The band gap of crystals that contain tin and the search for a match

Which of 9 crystals that contain tin has a band gap of 0.578 eV, within 0.050 eV? We calculate the band gap for one candidate at a time, with MS2 in GPAW. The structures themselves were not relaxed here. That was done before, with r2SCAN.

The table below gives the mean atomic mass of each candidate, which is known in advance.

```
candidate               mean atomic mass (u)
CuAg2Sn (Pmn2_1)                          99
Nb6GaSn (Pm-3)                            93
ZnAg2SnS4 (I-42m)                         66
Ge2Sn2TeSe3 (P4/mmm)                      93
CdSnTe2 (R3m)                            122
Cs2SnPbBr2Cl4 (I4/mmm)                    89
SnC (zinc blende)                         65
SrAl2SnO6 (I-42m)                         36
ZrTiSn2S8 (C2/m)                          53
```

For crystals that contain tin, earlier results point one way. When the mean atomic mass is higher, the band gap is mostly smaller. That helps decide which candidate to try. The search begins with SrAl2SnO6. The calculation gives 1.258 eV. Too high. ZnAg2SnS4 has a higher mean atomic mass, namely 66 u, so it comes next. It gives 0.543 eV. This crystal is the one that was sought, and the search stops.